We seek, among 11 crystals of space group C2/m, one with a density of 11.5 g/cm³ (tolerance 0.3 g/cm³). Candidates are calculated one by one with PBEsol in the unnamed plane-wave code.

The candidates are listed below with their mean atomic mass, which is known beforehand.

```
candidate  mean atomic mass (u)
BaBiO3                    78.86
Si                        28.09
Al3Cu2                    41.61
TiO                       31.93
CoGe                      65.78
K                         39.10
FeGe                      64.24
Pb                       207.20
Ba2LaNbO6                 60.25
Sc2Si2O7                  23.46
MgSi                      26.20
```

Earlier results for crystals of space group C2/m show that those with a higher mean atomic mass mostly have a higher density. This guides the choice.

1. Starting with Si, the calculated density is 2.2 g/cm³.
2. Below target, so the next candidate has a higher mean atomic mass. This is Pb, at 207.20 u, giving 11.4 g/cm³.

The result agrees with the target of 11.5 g/cm³ within the tolerance, so this is the crystal sought.